## CuCrO2 (R-3m): the biaxial strain in the plane normal to [001] needed for a wanted minimum direct gap

Question: what biaxial strain in the plane normal to [001] gives CuCrO2 (R-3m) a minimum direct gap of 1.20 eV, within 0.01 eV? The runs below use PBEsol as implemented in the unnamed plane-wave code. The settings I can compute are limited to -0.26, 0, +1.03 and +3.22 %.

Starting at 0 %, I get 1.16 eV. This is too low. A single run does not tell me the direction, so I add a run at +1.03 % and get 1.20 eV. The value is close enough to 1.20 eV, so I end the search after two runs.